For Al2O3 (R-3c), I determine with PBE calculations in VASP the biaxial strain in the (0001) plane at which the mean nearest-neighbour distance comes to 1.8641 Å within 0.0030 Å. Calculations were feasible at -3, -1.5, 0, +1.5 and +3 % and at no other setting.

I begin at 0 %, where I find 1.8737 Å.

At this point my result was too high. It is known that stretching a crystal usually moves its atoms apart, so the next setting I chose was -1.5 %, and it yielded 1.8571 Å.

I could not find a setting that reaches 1.8641 Å within the tolerance. The neighbouring settings -1.5 % and 0 % bracket the target, yet both miss it. I report -1.5 % as the closest, at 1.8571 Å, and a straight line between the two results crosses the target at roughly -0.9 %.